### Finding the pressure that gives HfO2 (rutile) the wanted lattice parameter a

This search looks for the pressure that gives HfO2 (rutile) a lattice parameter a of 4.8166 Å, within 0.0050 Å. All runs use MACE-MPA-0+D3(BJ) in MACE 0.3.16. Runs can only be done at the following settings: 0, 3, 6 and 12 GPa.

Starting at 0 GPa, we get 4.8435 Å. Given that pressure usually shortens the lattice parameters, and with the last value too high, the search moves on to 6 GPa. That run gives 4.7920 Å. From a straight line through the last two points, the target should be at roughly 3.1 GPa. At 3 GPa, the nearest setting, we get 4.8170 Å. The target of 4.8166 Å is met within the tolerance, and the search ends here.